## A search through films with (001) faces that contain copper for a specific surface energy

Out of 12 films with (001) faces that contain copper, the goal is one with a surface energy of 2.32 J/m², within 0.06 J/m². Candidates are calculated one after another with PBEsol in the unnamed code. The mean nearest-neighbour distance of every candidate is available from previous calculations, listed below.

| candidate | crystal structure | film | mean nearest-neighbour distance (Å) |
|---|---|---|---|
| Co2Cu(001) | P2/m | 12.1 Å | 2.40 |
| Hf2Cu(001) | I4/mmm | 22.0 Å | 2.79 |
| V3Cu2(001) | I4/mmm | 20.6 Å | 2.51 |
| CoCu(001) | P2/m | 12.1 Å | 2.41 |
| Zr2Cu(001) | I4/mmm | 16.6 Å | 2.80 |
| Ba2CuP2O8(001) | C2/m | 13.2 Å | 1.74 |
| AlCo2Cu(001) | C2/c | 8.3 Å | 2.41 |
| MgAl2Cu(001) | Cmcm | 7.0 Å | 2.48 |
| Nb2Cu3O8(001) | P-1 | 17.3 Å | 1.89 |
| CuAsS(001) | Pnma | 10.7 Å | 2.21 |
| Cu(001) | fcc | 10.7 Å | 2.49 |
| Cu2AgSn(001) | Cmcm | 11.0 Å | 2.67 |

A rule of thumb from earlier work on films with (001) faces that contain copper: where the mean nearest-neighbour distance is larger, the surface energy is mostly higher. This guides the choice here.

The calculation for CoCu(001), the first candidate, gives 2.05 J/m². Too low. A larger mean nearest-neighbour distance should help, so V3Cu2(001) is next, with a mean nearest-neighbour distance of 2.51 Å, and it gives 2.34 J/m². So this crystal is the one, found after two runs.